## The biaxial strain in the (0001) plane required for a given density of SnPb4Se5 (R-3m)

Calculations with PBEsol in VASP 6.6.1 are used to find the biaxial strain in the (0001) plane at which the density of SnPb4Se5 (R-3m) comes to 7.926 g/cm³, allowing a deviation of 0.007 g/cm³. Calculations can be performed only at the following settings: -1, -0.5, 0, +0.5 and +1 %.

Starting at -1 %, one obtains 8.040 g/cm³. The next run uses -0.5 % and gives 8.002 g/cm³. This setting was chosen because the value so far was too high, and stretching a crystal usually lowers its density. On a linear estimate from the preceding two runs, the target should be met near +0.50 %. The next run is at +0.5 %, the nearest setting available, and gives 7.928 g/cm³. The result is thus close enough to the target, and the search is complete after three runs.